### Matching a target formation energy across crystals that contain boron

The goal is a formation energy of -0.6997 eV/atom, within 0.0500 eV/atom, among 12 crystals that contain boron. We calculate candidates one by one with rev-vdW-DF2 in CP2K. The known mean atomic mass of every candidate appears in the following table.

```
candidate  structure  mean atomic mass (u)
ScB2          P6/mmm                    22
InB3N4         P-43m                    25
YAlBN3          P3m1                    28
BN             P-6m2                    12
LiAuB2C2       P-3m1                    42
In2B2SbN3         Cm                    52
B3AsN2          Imm2                    23
AuBS2          I-42d                    68
AlB3N4         P-43m                    14
BSbN2          P-6m2                    40
GaIn2BAs4        I-4                    76
LiBS2          I-42d                    20
```

Among crystals that contain boron, a higher mean atomic mass mostly goes with a higher formation energy, according to earlier results. This guides which candidate we try.

First comes BN, with a result of -1.3773 eV/atom. The value falls short, and YAlBN3 (mean atomic mass 28 u, which is higher) comes next, giving -0.6734 eV/atom. This is the crystal we look for, and no further candidates are needed.